PET-OMat-S calculations in UPET 0.3.1 are used to identify, among 16 crystals of space group R3m that contain tin, a crystal whose mean nearest-neighbour distance equals 2.5456 Å within 0.0200 Å. One candidate is calculated at a time. The table below lists the previously known mean atomic mass of each candidate.

| candidate | mean atomic mass (u) |
|---|---|
| Sn4Te3S5 | 84.8 |
| Sc2Ni2SnTe | 75.6 |
| Sc2Ni2SnS | 59.7 |
| GeSn4Te4S | 109.0 |
| NiCu4AgSn2 | 82.3 |
| Si6GeSn | 45.0 |
| ZnSnSbAs | 95.2 |
| Ni3Sn2PCl | 68.6 |
| Cu3Ag3Sn2 | 94.0 |
| Zn5AlAgSn | 72.6 |
| Ge2SnPb | 117.8 |
| SnGeSiC | 57.9 |
| CoNi4AgSn2 | 79.9 |
| Ge5Sn2C | 76.6 |
| Sc2Ni2SnSe | 67.5 |
| Si7Ge2Sn | 46.1 |

The choice of candidates is guided by earlier results for crystals of space group R3m that contain tin, in which those with a higher mean atomic mass mostly show a larger mean nearest-neighbour distance.

Ni3Sn2PCl is calculated first and gives 2.3330 Å. Since this result is too low, a crystal with a higher mean atomic mass is selected next: Cu3Ag3Sn2, with 94.0 u, which gives 2.7449 Å. The target is estimated at a mean atomic mass of about 81.7 u by a straight line through the last two points, and NiCu4AgSn2, with 82.3 u, is the closest remaining choice. It gives 2.6089 Å. From a straight line through the two most recent results, a mean atomic mass of about 76.9 u is expected to meet the target. Ge5Sn2C (76.6 u) comes closest among those left and gives 2.3790 Å. A linear estimate from the last two results puts the target near a mean atomic mass of 80.7 u. The nearest remaining candidate, CoNi4AgSn2, with 79.9 u, yields 2.5481 Å. This crystal is therefore the one sought, and the search was ended after five runs.